**Dependence of the density of TiTa2NbC4 (Cm) on biaxial strain in the (010) plane**

This section determines, by PBE calculations in SIESTA, the biaxial strain in the (010) plane for which the density of TiTa2NbC4 (Cm) is 10.18 g/cm³, within 0.04 g/cm³. The setting can take only the values -3, -1.5, 0, +1.5 and +3 %, and no others are available for calculation.

A first calculation at 0 % gives a value of 10.38 g/cm³. At this stage the result was too high. It is known that stretching a crystal usually lowers its density. Accordingly, the search moved to +1.5 %, where the calculated value was 10.16 g/cm³. This satisfies the tolerance. In total the search comprised two runs. An interpolation between the runs gives about +1.36 % for exactly 10.18 g/cm³.